For AlRe3 (Fm-3m), we look for the share of Re replaced by V that gives a lattice parameter a of 6.071 Å within 0.004 Å. The lattice parameter a is calculated with PBE, using CP2K. The available settings are 0, 33.3, 66.7 and 100 %. Values between them cannot be run.

Run 1 is at 33.3 % and gives 6.116 Å. This is too high. One run does not show which direction to go, so a second run is made at 0 %. It gives 6.154 Å. A straight line through the last two runs reaches the target at about 73 %. The nearest available setting is 66.7 %, and it gives 6.073 Å. The result meets the target of 6.071 Å within the tolerance. The search stops here.